# The volume per atom of CuScO2 (R-3m) as a function of pressure

We search for the pressure that brings the volume per atom of CuScO2 (R-3m) to 12.696 Å³ within 0.020 Å³, using r2SCAN in VASP. Runs are available at 0, 1.5, 3, 4.5 and 6 GPa and at no other setting.

The search begins at 0 GPa, which gives 12.828 Å³. It is known that pressure lowers the volume per atom. As the present result is too high, the search continues with 3 GPa and finds 12.570 Å³. The linear estimate from the last two runs points to about 1.5 GPa, so we run at 1.5 GPa, the closest available setting. It yields 12.696 Å³. This falls inside the tolerance, and no further run is needed.